Search over uniaxial strain along z for Ir (fcc): the pressure should come to -1.8 GPa within 0.8 GPa. Calculations: LDA, the unnamed code. The available settings are -3, -2.5, -2, -1.5, -1, -0.5, +0.5, +1, +1.5, +2, +2.5 and +3 %, and no runs can be made at other values.

The first run, at +3 %, gives -10.9 GPa. Current value: too low. It is known that stretching a crystal lowers the pressure in it. This points to +2.5 % as the next setting, and it gives -9.2 GPa. Drawing a straight line through the last two results gives about +0.32 %. +0.5 % is the nearest setting and yields -2.0 GPa. This is within the tolerance, so the search ends.